The question here is at which share of Te replaced by Se the volume per atom of NbBiTe4 (Pmn2_1) comes within 0.200 Å³ of 25.732 Å³. I answered it with LDA calculations in SIESTA. My runs can be set up at 0, 25, 62.5, 87.5 and 100 % and nowhere else.

The first run, at 25 %, gives 29.108 Å³. Since the result is too high and one run cannot show the direction, I ran a second calculation at 62.5 %. The result is 27.627 Å³. Since the step went the right way but stopped short, I continued to 100 %, which gives 25.259 Å³. A straight line through the last two runs reaches the target at about 93 %. The nearest setting available is 87.5 %, which gives 26.053 Å³. Neither 87.5 % nor 100 % gives a result within the tolerance, although 25.732 Å³ lies between the two, and no setting lies between them. I report 87.5 % as the closest, at 26.053 Å³. A straight line through both results meets 25.732 Å³ at about 93 %.